# Finding the share of C replaced by B that gives Nb2Si3C5 (Imm2) its wanted distance to the site's neighbours

This search asks at which share of C replaced by B Nb2Si3C5 (Imm2) reaches a distance to the site's neighbours of 2.0805 Å, within 0.0010 Å. The unnamed code with PBEsol supplies the values. Only the settings 0, 4, 10 and 20 % are available for a run, and the search stays within them.

Starting at 0 %, we find 1.9968 Å. The search starts at the end of the available range, but the value there is too low. As a result, every remaining candidate lies on one side, and 4 % comes next. It yields 2.0806 Å. This lies within the tolerance, so the search stops after two runs.